**Screening crystals of space group C2/m for a chosen mean nearest-neighbour distance**

Our goal is a crystal with a mean nearest-neighbour distance of 2.075 Å, allowing 0.030 Å either way. There are 11 crystals of space group C2/m to choose from, and each calculation, done with LDA in SIESTA 5.4.2, covers one of them.

Each candidate's mean atomic mass is known in advance and listed here.

| candidate | mean atomic mass (u) |
|---|---|
| ZnSnO3 | 46 |
| TaPt2Te2Se4 | 127 |
| MgZn2C3N6 | 23 |
| Ni3Pt2 | 113 |
| MgCd6O7 | 58 |
| Ta6WSi7 | 105 |
| Li5TaO5 | 27 |
| MgHgTe10 | 125 |
| VPt2Te2Se4 | 112 |
| NbPt2Te2Se4 | 117 |
| HfTi2N3 | 53 |

To choose the next candidate, we use a trend from earlier results for crystals of space group C2/m: where the mean atomic mass is higher, the mean nearest-neighbour distance is mostly larger too.

1. First up is Ni3Pt2, with a result of 2.511 Å.
2. Too high a result points to a lower mean atomic mass, and MgCd6O7, at 58 u, is calculated next, yielding 2.257 Å.
3. Since the result exceeds the target, the next candidate has a lower mean atomic mass. This is ZnSnO3 (46 u), which gives 1.964 Å.
4. Drawing a straight line through the last two points, we expect the target near a mean atomic mass of 51 u. The closest candidate left is HfTi2N3, at 53 u. Its result is 2.093 Å.

That matches the target of 2.075 Å, so the search ends with this crystal.